The question is at which biaxial strain in the (11-20) plane the minimum direct gap of CdSe (wurtzite) reaches 0.422 eV, within 0.006 eV, and PBE calculations in the unnamed code are used to find it. Only -1.6, -0.8, 0, +0.8 and +1.6 % are available as settings for the runs.

Starting at 0 %, the calculation yields 0.543 eV. That is higher than wanted. To find out in which direction to move, a second run was done at -0.8 %, with the result 0.545 eV. The last step went the wrong way, so the next run is on the other side, at +0.8 %, giving 0.484 eV. A linear estimate from the last two results points to roughly +2.43 %. Running at +1.6 %, the nearest setting to that, gives 0.422 eV. That meets the target within the tolerance, so we can stop here.